### Finding the biaxial strain in the (001) plane at which Al2Cu (antifluorite) reaches a target volume per atom

For Al2Cu (antifluorite), where does the volume per atom hit 15.537 Å³, to within 0.050 Å³, as we vary the biaxial strain in the (001) plane? We find out with PET-OMat-S in UPET. Now, runs can be done at -3, -1.5, 0, +1.5 and +3 %, but not at any other setting.

The first run is at 0 %, and it comes out at 16.023 Å³. What we have so far is too high. Physics helps here: stretching a crystal usually gives it more volume. Following that, the next setting is −1.5 %, and it gives 15.793 Å³. Drawing a straight line through the last two points puts the target near −3.2 %, so we go to −3 %, the closest available setting, and get 15.562 Å³. That result is within the tolerance, and the search ends.